### Which of the crystals of space group P3m1 that contain oxygen has the wanted effective electron mass

The task is to find, among 14 crystals of space group P3m1 that contain oxygen, a crystal with an effective electron mass of 0.767 mₑ, to within 0.030 mₑ. Each candidate is calculated separately with PBEsol in GPAW. For each candidate the band gap is already known from previous calculations, as shown below.

| candidate | band gap (eV) |
|---|---|
| LaScO3 | 3.5 |
| La2LuY3O9 | 4.0 |
| Zr2HfPb3O9 | 3.0 |
| Ba2NiPtO6 | 0.8 |
| Cd4SiGeO8 | 1.0 |
| YScO3 | 3.6 |
| LuScO3 | 3.6 |
| ScBiO3 | 1.3 |
| MgZn4CdO6 | 0.3 |
| MgCd3Sn4O8 | 0.4 |
| Mg3ZnO4 | 2.1 |
| Mg3CdO4 | 1.2 |
| MgZnGe2O4 | 0.7 |
| Si3SnO8 | 3.3 |

Within crystals of space group P3m1 that contain oxygen, earlier results show that the effective electron mass is mostly larger when the band gap is larger. Candidates are chosen with this in mind.

The search begins with MgZnGe2O4, which gives 0.531 mₑ. Since the value is below the target, the next choice is ScBiO3, whose band gap is larger at 1.3 eV. The result is 0.328 mₑ. The result for ScBiO3 moved away from the target, against the rule of thumb. The band gap is therefore not all that counts, and the search goes on. We need a higher value and therefore a larger band gap. The next candidate, Mg3ZnO4 (2.1 eV), yields 0.301 mₑ. Against expectation, Mg3ZnO4 moved the result away from the target. The band gap alone does not decide, and the search continues. Since the value is below the target, the next choice is Si3SnO8, whose band gap is larger at 3.3 eV. The result is 0.770 mₑ. This crystal is the one that was looked for, and the search ends.